Finding the strain along [001] under uniaxial stress that gives RuGe (CsCl type) its target uniaxial stress

We want the strain along [001] under uniaxial stress at which the uniaxial stress of RuGe (CsCl type) comes to -9.01 GPa, give or take 0.80 GPa. Calculations with PET-OMat-S in UPET should tell us. The settings available for runs are -2.4, -1.2, +1.2 and +2.4 %, and only those.

Starting point: -1.2 %, which gives -4.01 GPa.

So far the result is too high. We know that more stretching needs more tensile stress, so that points to -2.4 % as the next setting. It gives -8.47 GPa.

Close enough to the target of -9.01 GPa, so we are done after two runs.